Among 14 crystals of the CsCl type, one with a maximum zone-centre phonon frequency without LO shift of 403.24 cm⁻¹ within 10.00 cm⁻¹ is sought. The calculations use PBEsol in VASP 6.6.1, one candidate at a time. Each candidate's volume per atom, taken from earlier calculations, appears in the following table.

```
candidate	volume per atom (Å³)
ErMg	27.28
CuIr	12.72
LiZr	18.32
AlPd	14.09
ZrRh	17.22
TiNi	13.10
MgTi	18.37
ScAu	18.91
LaZn	25.08
LiPd	12.69
GdMg	27.01
TaCu	14.65
BePd	10.96
TiTc	14.42
```

Guiding the choice is a rule from earlier results for crystals of the CsCl type: as volume per atom rises, maximum zone-centre phonon frequency without LO shift mostly falls. For the first candidate, TiNi, the maximum zone-centre phonon frequency without LO shift comes out at 213.50 cm⁻¹. Since the result is too low, LiPd is chosen next for its smaller volume per atom of 12.69 Å³, and it gives 397.46 cm⁻¹. Here the result is within the tolerance around the target 403.24 cm⁻¹, so this is the crystal sought.